We looked for the biaxial strain in the (001) plane at which the mean nearest-neighbour distance of Zr2NiPtSi4 (Pm) comes to 2.523 Å, allowing a tolerance of 0.001 Å. Each run used PBE in GPAW. Calculations are available only at the following settings: -2, -1, 0, +1 and +2 %.

A first calculation at 0 % yields 2.528 Å. The value so far is too high. Since stretching a crystal usually moves its atoms apart, the next setting to try is -2 %, which gives 2.519 Å. From the last two runs, a linear estimate places the target at about -1.1 %. At -1 %, the closest available setting, the result is 2.523 Å. That meets the target within the tolerance, which ends the search after three runs.